Selection from crystals of three elements by net spin moment per atom

The aim is to identify, among 11 crystals of three elements, one with a net spin moment per atom of 0.34 μB (within 0.01 μB), calculating candidates one after another with PBE in the unnamed code.

Listed below is the mean nearest-neighbour distance for each candidate, as known from earlier calculations.

```json
[
  {"candidate": "Nb3Cr2N5", "structure": "C2/m", "mean nearest-neighbour distance (Å)": 2.10},
  {"candidate": "TiVO4", "structure": "Cmmm", "mean nearest-neighbour distance (Å)": 1.93},
  {"candidate": "Eu3BiP", "structure": "P-6m2", "mean nearest-neighbour distance (Å)": 2.98},
  {"candidate": "NiAg2Ru", "structure": "P4/mmm", "mean nearest-neighbour distance (Å)": 2.71},
  {"candidate": "Be3CuO4", "structure": "Amm2", "mean nearest-neighbour distance (Å)": 1.67},
  {"candidate": "MgCoAu", "structure": "Amm2", "mean nearest-neighbour distance (Å)": 2.61},
  {"candidate": "PrYH6", "structure": "P4/mmm", "mean nearest-neighbour distance (Å)": 2.27},
  {"candidate": "V3MoO8", "structure": "Cm", "mean nearest-neighbour distance (Å)": 1.85},
  {"candidate": "Li6MnCl8", "structure": "Fm-3m", "mean nearest-neighbour distance (Å)": 2.56},
  {"candidate": "TiTaO4", "structure": "P-4m2", "mean nearest-neighbour distance (Å)": 1.98},
  {"candidate": "Zr2CrB2", "structure": "P4/mbm", "mean nearest-neighbour distance (Å)": 2.24}
]
```

For crystals of three elements, earlier results indicate that the net spin moment per atom is mostly larger where the mean nearest-neighbour distance is larger. This relation was used to choose candidates.

For Be3CuO4, the first candidate, the result is 0.12 μB.

Below target. Next is TiVO4, chosen for its larger mean nearest-neighbour distance (1.93 Å), with the result 0.17 μB.

From a straight line through the two most recent results, the target corresponds to a mean nearest-neighbour distance of roughly 2.81 Å. The nearest remaining candidate, NiAg2Ru (2.71 Å), gives 0.46 μB.

A linear estimate from the last two results places the target near a mean nearest-neighbour distance of 2.39 Å, so PrYH6, at 2.27 Å the closest among those left, is calculated next. It yields 0.26 μB.

Next, Li6MnCl8 is chosen, since its mean nearest-neighbour distance of 2.56 Å lies nearest to 2.45 Å, where a straight line through the last two results meets the target. It gives 0.33 μB.

This crystal is therefore the one sought, and the search ends here.